The question addressed here is which of 10 films that contain strontium has a surface energy of 1.097 J/m², within 0.030 J/m². The surface energy is calculated with PET-OMat-S+D3(BJ) in UPET, one candidate at a time.

Earlier calculations provide the mean nearest-neighbour distance for each candidate, as given in the following table.

| candidate | crystal structure | film | mean nearest-neighbour distance (Å) |
|---|---|---|---|
| BaSrO2(11-20) | R-3m | 9.6 Å | 2.52 |
| SrAgAs(11-20) | P6_3/mmc | 6.7 Å | 2.77 |
| K5Sr2As3(100) | I4/mmm | 5.4 Å | 3.22 |
| Sr2HfO4(010) | Pbam | 15.5 Å | 2.19 |
| SrSiN2(010) | P2_1/c | 10.9 Å | 1.91 |
| SrSb2O6(11-20) | P-31m | 10.7 Å | 2.03 |
| SrAlGaSe4(101) | P4/nbm | 12.0 Å | 2.48 |
| Sr3P2(10-10) | P-3m1 | 4.4 Å | 2.93 |
| SrZnO2(001) | Pnma | 11.3 Å | 2.07 |
| Sr2TiSnO6(100) | I4/m | 5.6 Å | 2.02 |

Earlier results for films that contain strontium show that those with a larger mean nearest-neighbour distance mostly have a lower surface energy. This guides the choice of candidates.

The first crystal calculated is Sr2HfO4(010), with the result 1.421 J/m².

With the value too high, BaSrO2(11-20) is chosen next for its larger mean nearest-neighbour distance of 2.52 Å. Its result is 1.186 J/m².

A straight line through the last two results puts the target at a mean nearest-neighbour distance of about 2.64 Å. Of the remaining candidates, SrAgAs(11-20) comes nearest (2.77 Å), and it gives 1.113 J/m².

This identifies the crystal sought, after three runs.